Which of 10 crystals of space group R-3c has a band gap of 8.57 eV, within 0.20 eV? The band gap is calculated with G0W0@PBEsol in VASP, one candidate at a time. Before these calculations, all structures were relaxed with a different method, PBE.

The mean atomic mass of each candidate is already known and is listed below.

```
candidate  mean atomic mass (u)
LaAlO3                       43
TeO3                         44
WO3                          58
Al2O3                        20
MgCO3                        17
AlF3                         21
GaF3                         32
CdSiO3                       38
Ga2O3                        37
CdCO3                        34
```

For crystals of space group R-3c, earlier results link mean atomic mass and band gap: where the mean atomic mass is higher, the band gap is mostly smaller. This trend guides the choice.

The calculation for CdSiO3, the first candidate, gives 4.02 eV. The value falls short of the target. A crystal with a lower mean atomic mass is next, Al2O3 with 20 u, and it gives 8.51 eV. That meets the tolerance. The search ends here after two runs.